# Selecting from crystals that contain silicon by minimum direct gap

Here the search runs over 11 crystals that contain silicon, seeking a minimum direct gap of 0.520 eV within 0.100 eV. We compute one candidate at a time, with WC in PySCF. Structural relaxation was carried out earlier with r2SCAN and not repeated for these calculations. The table below gives the known mean atomic mass of each candidate.

\begin{tabular}{lr}
\hline
candidate & mean atomic mass (u) \\
\hline
SiGe (I2\_12\_12\_1) & 50.4 \\
HfSi5N8 (Pm) & 30.8 \\
TiSi3O8 (Cmmm) & 21.7 \\
Si3Ge (Cmcm) & 39.2 \\
Si7Ge (P3m1) & 33.7 \\
SiSn (I2\_12\_12\_1) & 73.4 \\
ScAuSi (half-Heusler) & 90.0 \\
Si3SnO8 (Cmmm) & 27.6 \\
Si3GeO8 (Cmmm) & 23.7 \\
HfSiO4 (Cmmm) & 45.1 \\
Si5GeN8 (Pm) & 23.2 \\
\hline
\end{tabular}

Earlier results for crystals that contain silicon show that those with a higher mean atomic mass mostly have a smaller minimum direct gap. This guides the choice of the next candidate. The search begins with SiSn, which gives 0.194 eV. To bring the value up, we pick HfSiO4, whose mean atomic mass of 45.1 u is lower. This yields 1.741 eV. The value exceeds the target, so we turn to a crystal with a higher mean atomic mass. For SiGe, at 50.4 u, the result is 0.585 eV. That matches 0.520 eV within the tolerance, so this crystal is the one sought, found after three runs.